### Finding the biaxial strain in the (100) plane that gives Sr2HfTiO6 (P4/mmm) a chosen volume per atom

Using PBEsol in VASP, we look for the biaxial strain in the (100) plane at which Sr2HfTiO6 (P4/mmm) has a volume per atom of 12.616 Å³, give or take 0.010 Å³. Runs are limited to -1.5, -1, -0.5 and 0 %, and no other setting can be chosen.

The search begins with a run at 0 %, which gives 12.784 Å³. The next run uses −0.5 %. It was chosen because the value so far is too high and because stretching a crystal usually gives it more volume. The result is 12.699 Å³. A linear estimate based on the last two runs points to about −0.99 %. At −1 %, the closest setting available, we obtain 12.615 Å³. Since this is close enough to 12.616 Å³, within the tolerance, no further runs are needed. The search took three runs in total.

Here is the full list of runs, kept in the same order as they were made.

```
strain (%)  volume per atom (Å³)
0                         12.784
−0.5                      12.699
−1                        12.615
```